## Screening of point defects in crystals that contain nitrogen by maximum gap near the Fermi level

Calculations with PBEsol in Quantum ESPRESSO were made, one candidate at a time, to find which of 10 point defects in crystals that contain nitrogen had a maximum gap near the Fermi level of 2.3 eV within 0.1 eV. Values of the change in volume per atom from earlier calculations are given below for all candidates.

```json
[
  {"candidate": "YSc2InN4", "crystal structure": "Pmmm", "defect": "S-doped, cell of 32 atoms", "change in volume (%)": 3.068},
  {"candidate": "GaInN2", "crystal structure": "R3m", "defect": "Zn-doped, cell of 28 atoms", "change in volume (%)": -2.132},
  {"candidate": "Al5GaN6", "crystal structure": "P31m", "defect": "20% Cd", "change in volume (%)": 7.510},
  {"candidate": "Al2GaInN4", "crystal structure": "Pm", "defect": "25% Ge", "change in volume (%)": 2.548},
  {"candidate": "SiGeN2O", "crystal structure": "Cm", "defect": "25% Al", "change in volume (%)": 3.691},
  {"candidate": "Ge2SiN4", "crystal structure": "I-42d", "defect": "25% In", "change in volume (%)": 7.024},
  {"candidate": "Sc3AlIn2N6", "crystal structure": "Cm", "defect": "8.33% O", "change in volume (%)": -0.094},
  {"candidate": "SrZnNF", "crystal structure": "P4/nmm", "defect": "25% La", "change in volume (%)": 0.577},
  {"candidate": "YInN2", "crystal structure": "P-3m1", "defect": "5.56% O", "change in volume (%)": 0.083},
  {"candidate": "YGa3N4", "crystal structure": "P3m1", "defect": "In-doped, cell of 32 atoms", "change in volume (%)": 1.953}
]
```

The candidates were ordered using earlier results for point defects in crystals that contain nitrogen: in those, a larger change in volume per atom mostly meant a larger maximum gap near the Fermi level.

The calculation for Al2GaInN4 with 25% Ge, taken first, gave 1.3 eV.

Being too low, the result pointed to a larger change in volume per atom. Ge2SiN4 with 25% In (7.024 %) was calculated next and gave 1.6 eV.

Too low, so the search moved to a larger change in volume per atom, choosing Al5GaN6 with 20% Cd at 7.510 %. It gave 2.3 eV.

That result was within the tolerance, and the search among the crystals ended with this one.